The question is at which strain along [100] under uniaxial stress the electronic permittivity of CsAuSe (Cmcm) reaches 4.243, within 0.005. Calculations with PBE in VASP provide the answer. Only the settings 0, +1.2, +2.4 and +3.6 % can be examined, as the runs are restricted to these values.

The value obtained at +3.6 %, the starting point, is 4.214. With the first run placed at one end of the range of settings and its result too low, the remaining candidates all lay on one side, and the following run, at +1.2 %, gave 4.277.

According to a linear estimate from the last two runs, the target lies near +2.5 %. At +2.4 %, the nearest setting available, the calculation yields 4.245. This is close enough to the target of 4.243, and the search ended after three runs.